The aim is to find which of 11 crystals of space group Cmcm has a mean nearest-neighbour distance of 2.4315 Å, to within 0.0300 Å. The mean nearest-neighbour distance is calculated with PBE in VASP, one candidate at a time. For every candidate, the mean atomic mass is known in advance:

```
candidate   mean atomic mass (u)
LiFeSi2                       30
Cd2SnF6                       51
MnSO4                         25
Li2InN                        36
Au2S                         142
CuAgS                         68
HgPdSi2                       91
YScInN3                       48
YAlGe                         63
Cu2AuPdSn2                   111
MgGe2O5                       31
```

In earlier results for crystals of space group Cmcm, a larger mean nearest-neighbour distance was mostly found where the mean atomic mass was higher. This relation, limited to crystals of space group Cmcm, is used to select candidates.

Beginning with YScInN3, the result is 2.2671 Å. Too low, so the search moves to a higher mean atomic mass. YAlGe, at 63 u, yields 2.8035 Å. Joining the last two results by a straight line gives a mean atomic mass of about 53 u for the target. Cd2SnF6, with 51 u, is the closest of those remaining and gives 2.4108 Å. This crystal matches the target within the tolerance and is the one sought.